**Band gap across crystals that contain oxygen: progress toward a match**

We have been working through 13 crystals that contain oxygen to find one with a band gap of 5.07 eV, within 0.10 eV, by calculating the band gap of each candidate in turn with HSE06 in VASP 6.6.1.

The table below lists the formation energy of the candidates, taken from calculations carried out earlier.

```
candidate                  formation energy (eV/atom)
CaGe2O5 (C2/c)                                −2.1973
MgVSbO6 (Cm)                                  −2.0647
LaZnPO (P4/nmm)                               −2.0346
HfSiO4 (F-43m)                                −3.2431
ThZrTiO6 (Cm)                                 −3.6316
SrSiO3 (cubic perovskite)                     −2.8571
Ba3Zr2TiO9 (P-3m1)                            −3.4087
Cs2Sn2O3 (R-3m)                               −1.4201
AlBiO3 (Cm)                                   −2.1410
TeO2 (P2_12_12_1)                             −1.0091
AlAgO2 (P3m1)                                 −2.0049
SiGeSn2O8 (I-4m2)                             −1.8809
CaO (rock salt)                               −3.0336
```

Among crystals that contain oxygen, a higher formation energy has generally gone together with a smaller band gap in earlier results, so the search was steered accordingly. Our starting point was Cs2Sn2O3, for which the calculation gave 1.71 eV. That was lower than wanted, so the search continued with Ba3Zr2TiO9, which has a lower formation energy at −3.4087 eV/atom. Its result was 4.10 eV. This is too low, so we turned next to a crystal with a lower formation energy, namely ThZrTiO6, whose formation energy is −3.6316 eV/atom. It gave 5.02 eV. That matches the target of 5.07 eV, and the search was complete.